The question was at which biaxial strain in the (0001) plane the mean nearest-neighbour distance of HfS2 (CdI2 type) reached 2.548 Å, within 0.002 Å. I answered it with calculations using PET-OMat-S+D3(BJ) in UPET 0.3.1. The set of settings open to calculation was -2, -1, 0, +1 and +2 %, and nothing else.

At 0 %, the first result was 2.537 Å. Since stretching a crystal usually moves its atoms apart and the current value was too low, the next run went to +2 %. That run gave 2.553 Å. A linear estimate from the previous two points gave about +1.4 %. I ran the nearest available setting, +1 %, which gave 2.545 Å. The search ended without a match. 2.548 Å lay between the results for the neighbouring settings +1 % and +2 %, yet both missed it by more than the tolerance. I reported +1 %, which gave 2.545 Å, as the closest. Linear interpolation between the two put the target at roughly +1.4 %.